At which strain along [11-20] under uniaxial stress does LaTiAl4 (P6/mmm) have a mean nearest-neighbour distance of 2.7592 Å, within 0.0007 Å? The calculations below, done with PET-MAD-S 1.6 in UPET 0.3.1, answer this. Settings other than 0, +1.5, +3 and +4.5 % cannot be run.

The first setting is +3 %. The result is 2.7549 Å. Since the result is too low and a single run shows no direction, I ran 0 % next. It gives 2.7647 Å.

Drawing a straight line through the last two results puts the target near +1.7 %. I ran the nearest setting, +1.5 %, and got 2.7596 Å. This meets the target of 2.7592 Å within the tolerance, and the search stops after three runs.